The question for MnFeB2 (P2_1/m) is at which biaxial strain in the (001) plane its volume per atom reaches 7.902 Å³, within 0.007 Å³. I am answering it with PBEsol calculations in VASP 6.6.1. Runs are possible only at -0.5, 0, +0.5 and +1 %, so the answer has to come from these settings.

My first calculation was at -0.5 %. The result is 7.888 Å³. The value so far was too low. Since stretching a crystal usually gives it more volume, I moved to 0 %, on the side this points to, and obtained 7.925 Å³. No setting meets the tolerance. The target of 7.902 Å³ lies between the results for -0.5 % and 0 %, which are neighbours among the available settings, but neither result is close enough. The closer of the two is -0.5 %, at 7.888 Å³. A straight line between the two results reaches the target at about -0.31 %.